Calculations with rigid-ion Morse in LAMMPS were used to find at which share of Ge replaced by Si the density of GeSnO4 (Cmmm) came to 6.028 g/cm³, within 0.040 g/cm³. The calculations could be set up only at the following settings: 0, 25, 50, 75 and 100 %.

The starting point was 100 %, where the value came out as 5.787 g/cm³. The value from the first run, made at the edge of the available settings, was too low. This left settings on one side only. 50 % came next and gave 6.229 g/cm³. A linear estimate from the last two runs put the target at about 73 %, so the next run was at 75 %, the closest setting available. It gave 6.008 g/cm³. That value was close enough to 6.028 g/cm³, and the search stopped there, having taken three runs.